**Searching crystals that contain zinc for a given effective hole mass**

Among 10 crystals that contain zinc, one with an effective hole mass of 0.46 mₑ, within 0.03 mₑ, is wanted. Calculations with PBE in CP2K treat one candidate at a time.

The band gap of each candidate has been calculated before. The table that follows reports these results.

```
candidate	band gap (eV)
Zn2Sn2AsP3 (C2)	0.40
ZnSn2SeS2 (P3m1)	1.16
Zn8TeSeS6 (Cm)	0.74
Zn5TeS4 (I-4m2)	0.90
ZnSnO2 (Cm)	1.05
HfZn2SnO6 (R3)	2.48
ZnHgSiSe4 (I-4)	1.25
ZnAlInS4 (R3m)	1.22
MgZn2CdSe4 (Pm)	1.08
Mg5Zn3S8 (R3m)	0.63
```

Earlier work on crystals that contain zinc shows a common tendency. Those with the larger band gap mostly also have the larger effective hole mass. The next candidate is chosen with this in mind.

For Zn8TeSeS6, the first candidate, the calculation yields 0.35 mₑ.

This is too low, so a crystal with a larger band gap comes next. It is Zn5TeS4, with a band gap of 0.90 eV, and it gives 0.47 mₑ.

This value is close enough to the target of 0.46 mₑ. The search among the crystals ends here.